We determine the thickness of a film with (100) faces at which NbWSi4 (C2/m) has a density of states near the Fermi level of 0.862 states/eV per atom. The tolerance is 0.020 states/eV per atom. Calculations use PBE as implemented in Quantum ESPRESSO 7.5. Calculations are available only at 4, 8, 12.1 and 16.1 Å.

The initial setting is 8 Å. It yields 0.580 states/eV per atom. The first value is too low. To learn which way to move, we run at 4 Å. This gives 0.874 states/eV per atom. The target, 0.862 states/eV per atom, is thus met within the tolerance. In total the search took two runs.